### Searching crystals that contain tantalum for a given formation energy

Among 13 crystals that contain tantalum, we seek a formation energy of −1.07 eV/atom, within 0.06 eV/atom. Each trial is one r2SCAN calculation in the unnamed plane-wave code. Start from volume per atom, known for each candidate from earlier calculations.

```
candidate,structure,volume per atom (Å³)
TaCuRu2,Heusler,14.2
TaGaGe2,P6_3mc,19.2
TiTaNbC3,P3m1,10.9
ScTa5,P-62m,19.2
Ba2TaBiO6,C2/m,15.8
TaAg4,I4/m,17.1
Ta2RuCN2,Pm,11.5
TaSn2,I4/mcm,22.3
Ta3Ru,Cmcm,16.7
Ta3W2,Fmmm,17.1
TiTa3Si6Ge2,C2,14.8
Hf2TaC3,P-3m1,12.0
TaSi2,P6/mmm,14.5
```

Use the trend found earlier for crystals that contain tantalum: a larger volume per atom mostly means a higher formation energy.

The search begins with Ta3W2, giving −0.03 eV/atom. Since the value is too high, Hf2TaC3 follows, its volume per atom being smaller at 12.0 Å³. It yields −1.04 eV/atom. This crystal meets the tolerance and ends the search.